I looked for the pressure that gives AgRu (Cmmm) a lattice parameter b of 4.528 Å, allowing 0.005 Å either way. The calculations use MACE-MPA-0 in MACE 0.3.16. The available runs cover 0, 3, 6 and 9 GPa and nothing in between.

The first run, at 0 GPa, gives 4.633 Å. With the value too high, I used what is known from physics: pressure usually shortens the lattice parameters. That pointed me to 6 GPa, and the run gave 4.561 Å. A straight line through the last two runs reaches the target at about 8.8 GPa. The nearest setting available is 9 GPa, which gives 4.531 Å. This result meets the target within the tolerance, and three runs were enough.